Our goal: tune the share of As replaced by P until the formation energy of ZnGeAs2 (I-42d) comes to −0.2347 eV/atom, to within 0.0030 eV/atom. Each run is a PBE calculation done in GPAW 26.7.0. The list of possible settings is short: 0, 25, 50, 75 and 100 %. Nothing outside that list can be run.

The first run is at 50 %, and it gives −0.1928 eV/atom. The result is too high, and we need a second point to know which way to move. At 0 % we get −0.1657 eV/atom. We moved away from the target there. So the next run is on the other side, at 75 %, and gives −0.2135 eV/atom. That step went the right way but not far enough, so we go on to 100 %. It gives −0.2348 eV/atom. That falls within the tolerance, so we are done.